Searching crystals that contain aluminium for a wanted Young's modulus

Goal: a Young's modulus of 64 GPa, within 10 GPa, among 13 crystals that contain aluminium. Method: PET-OMat-S in UPET 0.3.1, applied to one candidate after another. Earlier calculations give the volume per atom of each candidate. The table lists these values.

```
candidate,structure,volume per atom (Å³)
AlFeCo2,Cmmm,11.598
TiTaAlW,P4mm,16.628
Al2AsP,P-4m2,22.151
Nb3AlPtMo3,Pmm2,16.568
AlGaSbAs,Pmm2,26.828
Al8As5P3,Pm,22.503
AlWN2,Imm2,9.639
Ti5Al3N8,C2/m,9.240
AlNi4,I4/m,11.164
La2AlGaO6,P4/mmm,11.538
Al2Ga2AsP3,Fmm2,21.519
Al2Ni2Cu3,R3m,12.356
TiAlIn4As5P,Cm,27.241
```

Earlier results on crystals that contain aluminium help here. Where the volume per atom is larger, the Young's modulus is mostly lower. The next candidate is chosen on this basis. Starting with Ti5Al3N8, we obtain 407 GPa. Too high. The next choice is TiAlIn4As5P, whose volume per atom is larger, at 27.241 Å³. Its result is 59 GPa. The target was 64 GPa. This crystal meets it, so the search stops here.